**Finding the biaxial strain in the (001) plane that gives MnCo7 (P4/mmm) its wanted in-plane stress**

Which biaxial strain in the (001) plane gives MnCo7 (P4/mmm) an in-plane stress of 3.463 GPa, within 0.700 GPa, is the question here, and calculations with PBEsol in GPAW 26.7.0 settle it. Runs are available at -2.4, -1.2, +1.2 and +2.4 % and at no other settings.

At −1.2 %, the first calculation yields −3.946 GPa. The search now has a value that is too low. Because more stretching needs more tensile stress, it turns to +2.4 %, and this run produces 6.154 GPa. The linear estimate from the last two runs points to about +1.4 %. We run the nearest available setting, +1.2 %, and obtain 3.547 GPa. This is within the tolerance of the target value, so the search ends.

For reference, the table below gives the full sequence of runs described so far.

```
strain (%),in-plane stress (GPa)
-1.2,-3.946
2.4,6.154
1.2,3.547
```